# Biaxial strain in the (0001) plane as a control parameter for the band gap of Ca5ZnO6 (P-6m2)

The biaxial strain in the (0001) plane at which the band gap of Ca5ZnO6 (P-6m2) reaches 2.24 eV, within 0.01 eV, was determined from PBE calculations performed with Quantum ESPRESSO 7.5. Runs can be performed only at the settings -1.5, 0, +1.5 and +3 %, and no intermediate values are accessible.

At 0 %, a value of 2.36 eV was obtained. The value was too high. To establish the direction of the change, a further run was carried out at +1.5 %, which gave 2.30 eV. From a straight line through the two most recent points, the target is expected at about +3.0 %. The run at +3 %, the nearest available setting, yielded 2.24 eV. This result agrees with the target within the tolerance, so that no further runs were required.

The runs described above are summarized below in chronological order.

```
strain (%)	band gap (eV)
0	2.36
1.5	2.30
3	2.24
```